Searching over pressure for a target volume per atom in LaIr3 (R-3m)

For LaIr3 (R-3m), we look for the pressure that gives a volume per atom of 17.7 Å³ (within 0.1 Å³). Calculations with LDA in VASP will tell us. The available settings are 0, 4, 8, 12 and 16 GPa. No values in between can be computed here.

Run one, at 8 GPa, gives 17.3 Å³.

So far the value is too low. Since pressure lowers the volume per atom, the search moves to 0 GPa. That run gives 17.9 Å³.

A linear estimate from the last two runs puts the target near 2.7 GPa. We take the closest setting we have, 4 GPa. The result is 17.6 Å³.

That is within the tolerance, so the search ends.